**Search over pressure for a target change in volume per atom of ZrSi3O8 (R3m)**

The aim is a change in volume per atom of -1.6 % for ZrSi3O8 (R3m), within 0.1 %, and the pressure needed for it is determined by calculation (PET-OMAD-S+D3(BJ), UPET). The runs are limited to 0.5, 1, 1.5 and 2 GPa, and no other settings can be calculated.

A first run was made at 1 GPa, giving -0.8 %. The result is too high. Since one run does not show which way to go, a second run was made at 0.5 GPa, giving -0.4 %. Drawing a straight line through the last two results gives about 2.00 GPa for the target. At 2 GPa, the nearest setting available, -1.6 % was found. The value is accepted, since it falls within the tolerance of the target. The search ends after three runs.

All runs described above are listed below in the order in which they were carried out.

```
pressure (GPa)  change in volume (%)
1                               -0.8
0.5                             -0.4
2                               -1.6
```